The aim is to determine the pressure at which the maximum zone-centre phonon frequency without LO shift of ZnAg2SnS4 (I-4) reaches 354 cm⁻¹ to within 2 cm⁻¹. The question is addressed through calculations with r2SCAN in the unnamed plane-wave code. Runs were possible at 0, 2, 4 and 8 GPa only, and the discussion below is confined to these settings.

At 0 GPa, the initial calculation yields a value of 340 cm⁻¹. The value obtained at the extreme setting used first is too low. This leaves only the settings on one side to be examined, beginning with 2 GPa, for which the calculation gives 353 cm⁻¹. With this result, the target of 354 cm⁻¹ is met within the tolerance, and the search concludes after two runs.